Screening crystals that contain scandium for a target band gap

The aim is to find which of 12 crystals that contain scandium has a band gap of 0.92 eV, to within 0.07 eV. The band gap is calculated for one candidate at a time with PBEsol in FLEUR. Before these calculations, the structures had been relaxed using r2SCAN. Known values of mean atomic mass for the candidates are as follows.

<table>
<tr><th>candidate</th><th>mean atomic mass (u)</th></tr>
<tr><td>Y2Sc2AlInN6 (Cm)</td><td>41.1</td></tr>
<tr><td>Ba2ScSnO6 (Fm-3m)</td><td>53.4</td></tr>
<tr><td>ScNbO4 (Cmmm)</td><td>33.6</td></tr>
<tr><td>ScSbO4 (Cmmm)</td><td>38.5</td></tr>
<tr><td>RbScO2 (P6_3/mmc)</td><td>40.6</td></tr>
<tr><td>ScIn2N3 (Immm)</td><td>52.8</td></tr>
<tr><td>ScSb (rock salt)</td><td>83.4</td></tr>
<tr><td>Sc2CuAu (P4/mmm)</td><td>87.6</td></tr>
<tr><td>YSc2In2N5 (R-3m)</td><td>47.8</td></tr>
<tr><td>La3ScN (Pm-3m)</td><td>95.1</td></tr>
<tr><td>Y2ScAlN4 (P2/m)</td><td>38.2</td></tr>
<tr><td>YSc4In3N8 (Pm)</td><td>45.3</td></tr>
</table>

The choice is guided by earlier results for crystals that contain scandium: in these, the band gap is mostly smaller where the mean atomic mass is higher.

YSc2In2N5 is tried first and gives 0.64 eV.

Since this lies below the target, the next candidate is ScSbO4, with a lower mean atomic mass of 38.5 u. It gives 1.64 eV.

On a linear estimate, the target corresponds to a mean atomic mass near 45.2 u. Among the remaining crystals YSc4In3N8 is closest, at 45.3 u, and its result is 0.90 eV.

This is the crystal being sought, so the search ends here.